For GaSb (zinc blende), where does the band gap hit 0.396 eV, to within 0.020 eV, as we vary the pressure? We find out with PBEsol in VASP. Keep in mind, though, that runs are possible at 0, 1, 2, 3 and 4 GPa and nowhere in between.

First we try 0 GPa. That gives 0.000 eV. An extreme setting was tried first, and its value is too low. The search therefore moves to the remaining side, starting with 1 GPa, which yields 0.146 eV.

The linear estimate from the last two runs is about 2.7 GPa. We take 3 GPa, as close as we can get, which gives 0.383 eV. That result is within the tolerance, and the search ends.